### Adjustment of pressure to meet a density specification for Y2AlBN4 (Cm)

The task is to locate the pressure at which Y2AlBN4 (Cm) reaches a density of 4.388 g/cm³, with a tolerance of 0.020 g/cm³. Calculations were done with r2SCAN in VASP. Only the following settings can be checked: 0, 2.5, 5, 7.5 and 10 GPa.

Starting at 7.5 GPa yields 4.563 g/cm³. Current result: too high. It is known that pressure raises the density. That points to 5 GPa, which gives 4.476 g/cm³.

On a linear estimate the target lies at about 2.5 GPa. Running at the nearest available setting, 2.5 GPa, yields 4.380 g/cm³. This lies within tolerance of the target of 4.388 g/cm³, and the search ends after three runs.